## Searching crystals of four elements for a wanted maximum zone-centre phonon frequency without LO shift

Which of these 8 crystals of four elements has a maximum zone-centre phonon frequency without LO shift of 520.3 cm⁻¹, within 10.0 cm⁻¹? I answered this with SevenNet-l3i5 calculations in SevenNet 0.13.0, one candidate after another. From earlier calculations I already have the volume per atom for every candidate, listed below.

\begin{tabular}{lrr}
\hline
candidate & structure & volume per atom (Å³) \\
\hline
CoIrRu2Si8 & R3m & 14.5 \\
Ta3Mo3C2N & P3 & 13.2 \\
TlPd6BBi & P-6 & 16.4 \\
Cd4SiGeO8 & P3m1 & 14.2 \\
V2CdGeO6 & R3 & 12.3 \\
Sr2AgAuO4 & C2/m & 16.3 \\
Ba2Zr2Se5S & Amm2 & 28.8 \\
Cs4PtRuF12 & P-3m1 & 20.1 \\
\hline
\end{tabular}

For crystals of four elements, earlier results suggest that the maximum zone-centre phonon frequency without LO shift is mostly lower when the volume per atom is larger. I pick the next candidate with this in mind. Starting with V2CdGeO6, I obtain a maximum zone-centre phonon frequency without LO shift of 674.2 cm⁻¹. That is too high, so I take a crystal with a larger volume per atom: TlPd6BBi, with 16.4 Å³. It gives 398.6 cm⁻¹. Going by a straight line through the last two results, the target lies near a volume per atom of 14.6 Å³. The closest remaining candidate is CoIrRu2Si8, at 14.5 Å³, which gives 430.9 cm⁻¹. Too low, so I move to a smaller volume per atom and pick Ta3Mo3C2N (13.2 Å³). The result is 522.4 cm⁻¹. The result for Ta3Mo3C2N is 522.4 cm⁻¹, which meets the target. In total I made four runs.